The target is a minimum direct gap of 4.497 eV for ZnO2 (Pa-3), within 0.010 eV, and the setting to be found is the biaxial strain in the (001) plane. All runs use HSE06 in the unnamed code. Runs are possible at 0, +1, +2 and +3 % and at no other setting.

The search begins at 0 %. The result is 4.630 eV. The starting setting sat at the edge of what is available, and the value it produced is too high. That leaves only settings on one side. Running +1 % next gives 4.557 eV.

A linear estimate from the last two runs puts the target at about +1.8 %. We run the nearest available setting, +2 %, and get 4.491 eV. With this result inside the tolerance, the search for 4.497 eV is complete after three runs.